## Cr3Si (Pm-3n) and the share of Cr replaced by Mo needed for a target volume per atom

To find where the volume per atom of Cr3Si (Pm-3n) comes to 14.97 Å³, within 0.20 Å³, we vary the share of Cr replaced by Mo and calculate each setting with MACE-MPA-0 in MACE. We can compute the crystal only at 0, 33.3, 50, 83.3 and 100 %.

The search opens at 50 % with a result of 13.23 Å³. That is too low, and one run does not show which way to go, so we try 83.3 %. It gives 14.54 Å³. A straight line through the last two runs reaches the target at about 94 %. The nearest available setting is 100 %, and it gives 14.94 Å³. This one is within the tolerance, and the search finishes.

The following table collects each calculation from the text, in the sequence in which it ran.

```
share replaced (%)	volume per atom (Å³)
50	13.23
83.3	14.54
100	14.94
```